# Biaxial strain in the (001) plane as a control on the density of ZnNi3C (Pm-3m)

At which biaxial strain in the (001) plane does the density of ZnNi3C (Pm-3m) come to 7.64 g/cm³, within 0.02 g/cm³? Calculations with MACE-MPA-0 in MACE 0.3.16 are used to answer this. The available settings were limited to 0, +1, +2 and +3 %.

A first run is made at 0 % and gives 7.95 g/cm³. It is known that stretching a crystal usually lowers its density. With the current value too high, this points to +1 %, and the result there is 7.85 g/cm³. Linear estimation from the last two runs gives about +3.1 %. At +3 %, the closest setting available, the result is 7.64 g/cm³. With this value inside the tolerance, the search stops after three runs.